Goal: find which of 13 crystals of four elements has a mean nearest-neighbour distance of 2.948 Å, within 0.020 Å. The mean nearest-neighbour distance is calculated for one candidate at a time with PBEsol in VASP.

Candidates with their known mean atomic mass:

\begin{tabular}{lrr}
\hline
candidate & structure & mean atomic mass (u) \\
\hline
Na2NbVO6 & Fm-3m & 29 \\
Ga5Sb2AsP2 & Cm & 73 \\
GaInAu2S6 & P1 & 77 \\
HfIn2CdO6 & P-6m2 & 62 \\
SiGeN2O & Cm & 29 \\
KNaTa2O6 & P4/mmm & 52 \\
MgAg2SnS4 & Ama2 & 61 \\
Li2AlGaTe4 & I-4 & 78 \\
TaW2Mo2C5 & P-6m2 & 80 \\
MnInNiRh & Pmmm & 83 \\
Al4SbAsP2 & Pmm2 & 46 \\
Ba2HI2F & P2\_1/m & 91 \\
Sr2ZrPbO6 & Pmm2 & 57 \\
\hline
\end{tabular}

Earlier results for crystals of four elements show that those with a higher mean atomic mass mostly have a larger mean nearest-neighbour distance. This guides the choice.

1. Starting with TaW2Mo2C5: 2.186 Å.
2. Since the value is too low, Ba2HI2F is tried next for its higher mean atomic mass of 91 u. It gives 2.938 Å.

Close enough to 2.948 Å, so this crystal is the one looked for.